The goal is a density of 9.61 g/cm³ for ZrWSiN (R3m), with a tolerance of 0.04 g/cm³, and the setting we vary is the pressure. Each run is an LDA calculation in the unnamed code. The set of possible runs is limited to 0, 5, 10, 15 and 20 GPa.

Starting at 10 GPa, the result is 10.01 g/cm³. The value so far is too high. We know that pressure raises the density, so the next setting should lie on the side that corrects this. That points to 5 GPa, which gives 9.81 g/cm³. A linear estimate from the last two points puts the target near 0.0 GPa. So we go to 0 GPa, the closest available setting, and get 9.59 g/cm³. Since this is within the tolerance of the target value, there is no need for another run.